**Searching films with (110) faces for a chosen ionisation energy**

Among 12 films with (110) faces, which one has an ionisation energy of 6.11 eV (within 0.08 eV)? We compute candidates singly with PBEsol in GPAW with local orbitals.

Earlier calculations give the band gap of each candidate, as the following table lists.

```
candidate      crystal structure                     film  band gap (eV)
SiS2(110)                  I-42d                   13.3 Å           2.42
Si(110)                  diamond          9.6 Å, H-capped           1.02
ZnS(110)                       –   10 Å, S at the surface           2.43
GaSb(110)            zinc blende                   17.3 Å           0.46
MgSe(110)            zinc blende                    4.2 Å           3.28
Hg2SeS(110)                    –    9 Å, S at the surface           0.62
Cd5Te2S3(110)                  –  10 Å, Te at the surface           0.94
GeSe2(110)                  Pa-3                    9.6 Å           0.50
AgCl(110)              rock salt                    3.9 Å           1.71
HgTe(110)            zinc blende                   13.8 Å           0.32
BeSe(110)            zinc blende                    7.3 Å           4.25
CdS(110)                       –   10 Å, S at the surface           1.57
```

Earlier results on films with (110) faces guide the search. In that group, crystals whose band gap is larger mostly have a higher ionisation energy. We start with GaSb(110), which gives 4.35 eV. We need a larger band gap and take ZnS(110), with 2.43 eV. It returns 6.07 eV. The result satisfies the target 6.11 eV, so the search ends here. It takes two runs.